The search covers 14 films that contain nitrogen. The target is an ionisation energy of 7.800 eV with a tolerance of 0.100 eV, and each candidate is calculated singly with HSE06@PBE in GPAW. All calculations start from structures that had been relaxed with PBEsol.

Earlier calculations give the band gap of each candidate. The values are listed below.

```json
[
  {"candidate": "B2PN(11-20)", "crystal structure": "P3m1", "film": "7.2 Å", "band gap (eV)": 1.83},
  {"candidate": "Mg2HgSi3N6(110)", "crystal structure": "–", "film": "10 Å, Hg at the surface", "band gap (eV)": 3.36},
  {"candidate": "AlBN2(11-20)", "crystal structure": "P3m1", "film": "5.7 Å", "band gap (eV)": 3.55},
  {"candidate": "Sn3N4(0001)", "crystal structure": "P6_3/m", "film": "3.4 Å", "band gap (eV)": 2.24},
  {"candidate": "Si2GeN4(010)", "crystal structure": "P2_1/m", "film": "6.0 Å", "band gap (eV)": 2.96},
  {"candidate": "NbNO(010)", "crystal structure": "P2_1/c", "film": "5.0 Å", "band gap (eV)": 2.04},
  {"candidate": "Ta3N5(001)", "crystal structure": "–", "film": "10 Å, Ta at the surface", "band gap (eV)": 2.38},
  {"candidate": "B4PN3(010)", "crystal structure": "Cm", "film": "4.1 Å", "band gap (eV)": 2.75},
  {"candidate": "GaAl3N4(010)", "crystal structure": "Cm", "film": "6.3 Å", "band gap (eV)": 3.83},
  {"candidate": "Li2ZrN2(10-11)", "crystal structure": "P-3m1", "film": "7.5 Å", "band gap (eV)": 2.17},
  {"candidate": "BN(11-20)", "crystal structure": "wurtzite", "film": "3.8 Å", "band gap (eV)": 3.56},
  {"candidate": "Si2N2O(110)", "crystal structure": "Cmc2_1", "film": "18.8 Å", "band gap (eV)": 5.29},
  {"candidate": "AlN(110)", "crystal structure": "zinc blende", "film": "6.2 Å", "band gap (eV)": 3.73},
  {"candidate": "SiGeN2O(100)", "crystal structure": "P2_1", "film": "19.2 Å", "band gap (eV)": 4.46}
]
```

For films that contain nitrogen, those with a larger band gap have mostly shown a higher ionisation energy in earlier results. The choice of the next candidate follows this pattern.

The search starts with B4PN3(010), which gives 6.810 eV. The value falls short of the target, so the search moves to a larger band gap. The next candidate, BN(11-20), has 3.56 eV. It yields 7.081 eV. Since the result is too low, a candidate with a larger band gap is chosen. SiGeN2O(100) has a band gap of 4.46 eV and gives 7.783 eV. SiGeN2O(100) meets the target with 7.783 eV. The search needed three runs.